The question is at which pressure the lattice parameter b of Sc2GeTe3Se (Imm2) equals 5.7685 Å, to within 0.0030 Å. It is answered by r2SCAN calculations carried out in the unnamed plane-wave code. Runs are available only at the following settings: 0, 0.5, 1 and 1.5 GPa.

Starting at 0 GPa, the result is 5.8177 Å. As pressure usually shortens the lattice parameters, a value that is too high indicates on which side to continue. The next run uses 0.5 GPa and yields 5.7971 Å. The last two results, joined by a straight line, put the target near 1.19 GPa. The run is made at 1 GPa, the closest available setting, and gives 5.7781 Å. The last step went in the right direction but not far enough. The next run is at 1.5 GPa, further on, and gives 5.7615 Å. Since the target of 5.7685 Å lies between the results for the adjacent settings 1 GPa and 1.5 GPa, and neither is within the tolerance, the search stops here. Best result: 1.5 GPa, with 5.7615 Å. The straight line joining both results crosses the target at roughly 1.29 GPa.